This search looks for the strain along [001] under uniaxial stress that brings the density of W2MoO9 (Cmmm) to 5.849 g/cm³, with a tolerance of 0.010 g/cm³, using PBE calculations run in Quantum ESPRESSO. The available settings for this search are -1.5, 0, +1.5 and +3 %, so the answer has to be taken from these alone.

The initial setting is 0 %, and it gives 5.995 g/cm³.

Because stretching a crystal usually lowers its density, a result that is too high tells us which side of the range to try next. We therefore choose +3 % and obtain 5.844 g/cm³. The result is close enough to the target of 5.849 g/cm³, and the search stops after two runs.